# Search among crystals of space group P1 for a target minimum direct gap

Among 8 crystals of space group P1, a crystal with a minimum direct gap of 0.84 eV, within 0.10 eV, is sought. Calculations with PBE in GPAW 26.7.0 are carried out for one candidate after another. Prior to these calculations, all structures were relaxed with r2SCAN.

Below, the mean atomic mass, already known for every candidate, is listed.

```
candidate      mean atomic mass (u)
Ba4Se3S5                       78.9
Be4Se3S5                       36.1
Mg3ZnSi2Ge2N8                  28.2
SiGeO4                         27.5
Mg3Si2Ge2SnN8                  31.6
Zr3HfO8                        48.3
Mg4Se3S5                       41.2
Zr3HfSe8                       90.3
```

For crystals of space group P1, earlier results indicate that the minimum direct gap mostly falls as the mean atomic mass rises. Candidates were therefore chosen on this basis. For the first candidate, Zr3HfO8, a value of 3.77 eV is found. The last value lies above the target. Moving to a higher mean atomic mass, Zr3HfSe8 (90.3 u) is calculated, and 0.77 eV is obtained. The target 0.84 eV is thereby met, so this crystal was taken as the one looked for.